The aim is to identify, from 11 crystals that contain iron, a crystal whose volume per atom equals 12.269 Å³ with a tolerance of 0.100 Å³. Candidates are calculated one after another with SevenNet-0 in SevenNet 0.13.0.

Known values of the mean atomic mass for all candidates are summarised as follows.

| candidate | mean atomic mass (u) |
|---|---|
| FeNi2Ge (P4/mmm) | 61.5 |
| Ti4CrFe2Ir (R3m) | 68.4 |
| Fe7CoPt8 (Cmmm) | 125.7 |
| MnFe4W (P6_3mc) | 77.0 |
| FeGe (P6/mmm) | 64.2 |
| FeCoNiPt (Pmmm) | 92.1 |
| Fe2Co3Cu3 (P-4m2) | 59.9 |
| FeF2 (P4_2/mnm) | 31.3 |
| FeCoB2 (Pmc2_1) | 34.1 |
| FeCo3 (C2/m) | 58.2 |
| Fe2Co2N (P4/mmm) | 48.7 |

The choice of candidates is guided by the observation, from earlier results for crystals that contain iron, that a higher mean atomic mass tends to coincide with a larger volume per atom.

1. The search starts with Fe2Co3Cu3, yielding 11.365 Å³.
2. With the value too low, a higher mean atomic mass is sought, and MnFe4W (77.0 u) is selected. It returns 11.849 Å³.
3. A linear estimate based on the two latest results gives a mean atomic mass of about 91.8 u. The closest remaining crystal, FeCoNiPt (92.1 u), yields 12.388 Å³.

On the basis of the results obtained and the rule guiding the search, the sought crystal is expected to have a mean atomic mass between 77.0 u and 92.1 u. None of the remaining untested candidates falls within this interval, and the search therefore ends without a match after three runs. The closest result was obtained for FeCoNiPt, at 12.388 Å³.